Target: a shear modulus of 10.84 GPa, within 1.00 GPa. The candidates are 13 crystals that contain gold. Their shear modulus is calculated one by one with PET-MAD-S 1.6 in UPET. Earlier calculations give the volume per atom of each candidate. The table lists them.

```
candidate,structure,volume per atom (Å³)
Zr3HfIn6Au6,I-42m,19.9
AuPd3,Cu3Au type,15.6
CaCuAuSn2,P2/m,22.9
InAuS3,Cc,24.2
CuAu3Si4,P2/m,16.8
K6Au2Si3Ge5,Pm,29.9
MgAu,CsCl type,17.6
AgAuSn2,P-3m1,23.2
GaInAu2S6,P1,22.9
Mg4Ag3Au,Im-3m,17.7
NbAu3,P4/mmm,17.8
Ba2AuClO2,R-3m,26.2
K3AuSi3Ge,Pmn2_1,29.4
```

Earlier results cover crystals that contain gold. In them, a lower shear modulus usually accompanies a larger volume per atom. That trend guides which candidate comes next.

A first calculation for AuPd3 gives 38.07 GPa. The result is above the target. So a crystal with a larger volume per atom comes next: K3AuSi3Ge, at 29.4 Å³. It yields 10.40 GPa. It matches the target of 10.84 GPa. The search stops after two runs.